### Tuning the volume per atom of GaAlP2 (R3m) through the strain along [1-100] under uniaxial stress

For GaAlP2 (R3m), the goal is a volume per atom of 21.66 Å³ within 0.03 Å³, and GFN1-xTB calculations in tblite are used to find the strain along [1-100] under uniaxial stress that achieves it. Runs were possible at -3, -1.5, 0, +1.5 and +3 % and at no other settings, which limits the question to these points.

We begin at −3 %, which yields 21.59 Å³. The value so far was too low. Because stretching a crystal usually gives it more volume, the next run used 0 %, which gave 21.91 Å³. The results at −3 % and 0 % enclose the target, so −1.5 %, between them, is tried next. It yields 21.75 Å³. The target of 21.66 Å³ falls between the results for −3 % and −1.5 %, and since no setting lies between these two, the search stops here without success. Of the pair, −3 % comes closest, at 21.59 Å³. A linear estimate between the two gives about −2.3 %.

All of these runs are collected in the following table in the order in which they were carried out.

| strain (%) | volume per atom (Å³) |
|---|---|
| −3 | 21.59 |
| 0 | 21.91 |
| −1.5 | 21.75 |